To find out which biaxial strain in the (001) plane gives InAgAsCl (I2_12_12_1) a density of 4.55 g/cm³, within 0.01 g/cm³, we carry out a series of PBE calculations in Quantum ESPRESSO 7.5. Calculations are available only at the following settings: -2, -1, 0, +1 and +2 %.

We begin at 0 % and obtain 4.64 g/cm³. The value so far is too high. Since stretching a crystal usually lowers its density, the next setting to try is +2 %, which gives 4.55 g/cm³. Since this agrees with 4.55 g/cm³ within the tolerance, the search is complete after two runs.